The question was at which share of Ta replaced by Fe the density of states near the Fermi level of Ta (bcc) comes to 1.253 states/eV per atom, within 0.030 states/eV per atom. I answered it by calculations with r2SCAN in GPAW 26.7.0. Runs are possible only at the following settings: 0, 25, 50 and 75 %.

A first run at 75 % gave a value of 0.650 states/eV per atom.
50 % was tried next, because the first run, made at the end of the range of settings, gave a value that was too low and left candidates on one side only. It gave 0.706 states/eV per atom.
This was a step in the right direction but not a sufficient one, so I went on to 25 %. It gave 0.777 states/eV per atom.
The last step went the right way but not far enough, so I went further, to 0 %. It gave 1.246 states/eV per atom.
With this result the target is met within the tolerance, after four runs.

All runs referred to so far appear in the table below, in the sequence in which they were performed.

| share replaced (%) | DOS within 0.4 eV of the Fermi level (states/eV per atom) |
|---|---|
| 75 | 0.650 |
| 50 | 0.706 |
| 25 | 0.777 |
| 0 | 1.246 |